Search among 10 crystals of 5 elements for an effective hole mass of 1.3 mₑ, within 0.1 mₑ. Each candidate is calculated separately with LDA, using CP2K. The structures used here are those relaxed with r2SCAN.

Previous calculations provide the band gap of all candidates. They are collected in the following table.

```
candidate            band gap (eV)
Cs4GeSnICl11 (Cm)              1.5
ZrSi3GeSnN8 (R3m)              1.0
Mg5ZnTeSe3S2 (Pm)              1.3
MgZn5TeSe3S2 (Pm)              0.6
K2Na2H4SeS3 (Cm)               2.5
Zn4SiGeSn2N8 (P1)              1.5
CaMg2ZnCd2Se6 (Cm)             1.2
Mg3Zn3TeSe3S2 (Pm)             0.9
Sc3Al3GaBN8 (Pm)               2.4
Zn3SiGe2C3S3 (P31c)            1.4
```

Within crystals of 5 elements, earlier results show that candidates with a larger band gap mostly have a larger effective hole mass. The next candidate is chosen accordingly.

1. The first candidate is ZrSi3GeSnN8. Its effective hole mass comes out at 0.5 mₑ.
2. Too low. Next is a crystal with a larger band gap, namely Sc3Al3GaBN8 (2.4 eV), which gives 1.6 mₑ.
3. The last result is too high, so the next candidate has a smaller band gap: Cs4GeSnICl11, with 1.5 eV. It gives 1.3 mₑ.

The result is within the tolerance, so this is the crystal that was looked for.